For Pb2SeS (P4/mmm), we look for the pressure at which the mean nearest-neighbour distance equals 3.0343 Å within 0.0040 Å. Each run uses SevenNet-0 in SevenNet. The calculations cover only the settings 0, 1, 2, 3 and 4 GPa.

We start the search at 0 GPa, which gives 3.0565 Å.

So far the value is too high. Given that pressure usually brings the atoms closer together, the search turns to 1 GPa, where the calculation yields 3.0356 Å.

This lies within the tolerance, and the search ends after two runs.